Calculations with LDA in Quantum ESPRESSO were used to find, among 8 crystals that contain magnesium, one whose effective electron mass is 0.183 mₑ, within 0.010 mₑ. One candidate was calculated at a time.

The band gap of each candidate is known from earlier calculations and is listed below.

| candidate | structure | band gap (eV) |
|---|---|---|
| Mg4ZnO5 | Immm | 3.514 |
| Cs8Mg4Sb3AsI4 | P1 | 1.022 |
| MgZn2Se3 | P3m1 | 1.460 |
| Li6MgCl8 | Fm-3m | 6.046 |
| Mg2CdHg2Se5 | I-4m2 | 0.311 |
| Mg2Sc2AlGaO8 | Pm | 3.831 |
| CaMgSi2O6 | C2/c | 5.333 |
| LiMgAs | half-Heusler | 1.244 |

Among crystals that contain magnesium, earlier results indicate that the effective electron mass is mostly larger where the band gap is larger. This served as a guide in the search.

First, MgZn2Se3 was calculated, with a result of 0.112 mₑ. Too low, so the search moved to a larger band gap, choosing Mg2Sc2AlGaO8 at 3.831 eV. It gave 0.459 mₑ. To bring the result down, Mg4ZnO5 was taken next, as its band gap of 3.514 eV is smaller. It gave 0.352 mₑ. No crystal meeting the criteria was identified in three runs. A band gap in the range 1.460 eV to 3.514 eV is indicated by the results and by the rule used for the search, but no candidate that has not yet been tried lies in that range. The best result, 0.112 mₑ, was obtained for MgZn2Se3.